# Screening crystals of the NiAs type for a wanted lattice parameter a

Among 11 crystals of the NiAs type, which one has a lattice parameter a of 4.031 Å, within 0.020 Å? We calculate the lattice parameter a one candidate at a time with PBE in VASP. Here is the mean atomic mass for each candidate, known before we start:

| candidate | mean atomic mass (u) |
|---|---|
| ZrTe | 109.4 |
| PtTe | 161.3 |
| LiAu | 102.0 |
| FeS | 44.0 |
| NiTe | 93.1 |
| GeTe | 100.1 |
| PdTe | 117.0 |
| CdS | 72.2 |
| BiSb | 165.4 |
| RhSn | 110.8 |
| VSe | 65.0 |

So, going by earlier results for crystals of the NiAs type, a higher mean atomic mass mostly means a larger lattice parameter a, and that is how the candidate is chosen.

Our first pick is BiSb. It comes out at 4.427 Å. The value lies above the target. A crystal with a lower mean atomic mass should help, so PdTe (117.0 u) is next, giving 4.214 Å. A straight line through the last two results puts the target at a mean atomic mass of about 75.4 u. Among the candidates left, CdS comes nearest with 72.2 u, and it gives 3.881 Å. Drawing a straight line through the last two points, the target should sit near a mean atomic mass of 92.4 u. The closest remaining candidate is NiTe, at 93.1 u, which gives 4.028 Å. So this is the crystal we were looking for.